We determine the strain along [100] under uniaxial stress at which the transverse strain of Ba2Ru2N3F3 (Fmm2) reaches 0.3 % within 0.1 %, using PBE calculations in VASP 6.6.1. Calculations are available only at the following settings: -1.6, -0.8, +0.8 and +1.6 %.

Starting at -1.6 %, the calculation returns 0.7 %. The current value is too high. Since a crystal that is stretched in one direction usually shrinks across it, the next run uses +0.8 % and gives -0.4 %. A straight line through the last two runs reaches the target at about -0.73 %. The nearest available setting, -0.8 %, gives 0.3 %. This agrees with the target within the tolerance. The search ends after three runs.